The target was a density of states near the Fermi level of 1.921 states/eV per atom, with a tolerance of 0.040 states/eV per atom, and the candidates were 12 crystals that contain platinum. Each run used revPBE in FLEUR and covered a single candidate. The structures used here had first been relaxed with a different method, PBE. The table below listed the candidates with their mean atomic mass, which was known before the search began.

```
candidate	structure	mean atomic mass (u)
CoNiPt2	Cmmm	126.95
Co2NiPt	I4/mmm	92.91
Pt2Rh	CdI2 type	164.36
MnFePt6	P4/mmm	160.16
CoNiPt2	Pmmm	126.95
Fe2Ni3Pt3	Cmmm	109.13
NiPtSiGe	Pmc2_1	88.62
PdPt3Si3Ge	Pm	106.07
GaNiCuPt	F-43m	96.76
Fe3Pt	Cu3Au type	90.65
NiPd2PtSi4	Pm	72.37
PdPtSiGe	Pmc2_1	100.55
```

Among crystals that contain platinum, earlier results showed that the density of states near the Fermi level was mostly higher where the mean atomic mass was higher. The search followed this trend.

The first candidate was Fe3Pt, whose density of states near the Fermi level came out as 1.095 states/eV per atom. The last value fell short of the target, so CoNiPt2 (Cmmm), with its higher mean atomic mass of 126.95 u, was calculated next, giving 1.252 states/eV per atom. The value lay below the target, so the search moved to a higher mean atomic mass. For Pt2Rh, with 164.36 u, the calculation gave 1.920 states/eV per atom. The value was close enough to 1.921 states/eV per atom, and the search stopped with this crystal.